At which pressure does the density of TiO2 (Fd-3m) come to 1.860 g/cm³, within 0.006 g/cm³? This was determined from MACE-MPA-0 calculations in MACE. Only a fixed set of settings can be used for the runs, namely 0, 1.5, 3 and 4.5 GPa.

At 0 GPa, a value of 1.778 g/cm³ is obtained. The value so far is too low. Since pressure raises the density, the next run uses 1.5 GPa, which gives 1.810 g/cm³. The linear estimate based on the last two points is about 3.8 GPa. Since 4.5 GPa is the nearest setting that can be used, it was run next and yields 1.871 g/cm³. The results at 1.5 GPa and 4.5 GPa bracket the target. A run at 3 GPa, between the two, yields 1.841 g/cm³. The search ends without a match. The settings 3 GPa and 4.5 GPa are neighbours and bracket the target of 1.860 g/cm³, yet both results lie outside the tolerance. 4.5 GPa comes closest, giving 1.871 g/cm³, and linear interpolation places the target at about 4.0 GPa.

Each of the runs discussed above is collected in the table that follows, ordered as they were run.

| pressure (GPa) | density (g/cm³) |
|---|---|
| 0 | 1.778 |
| 1.5 | 1.810 |
| 4.5 | 1.871 |
| 3 | 1.841 |